Which share of Ru replaced by Os puts the volume per atom of TaRu (Imma) at 15.82 Å³, within 0.01 Å³? Calculations with PBEsol in VASP settle it. Runs are only available at 0, 25, 50, 75 and 100 %.

A first run at 100 % gives 15.84 Å³. The value from the first run, at the edge of the available settings, is too high. That leaves one direction only, and 50 % gives 15.74 Å³. 50 % and 100 % bracket the target, so 75 % is next. It gives 15.79 Å³. The target of 15.82 Å³ lies between the results for 75 % and 100 %, which are adjacent settings, yet neither is within the tolerance. 100 % comes closest at 15.84 Å³. Linear interpolation puts the crossing near 90 %.

The table lists every run from above in the order it was made.

| share replaced (%) | volume per atom (Å³) |
|---|---|
| 100 | 15.84 |
| 50 | 15.74 |
| 75 | 15.79 |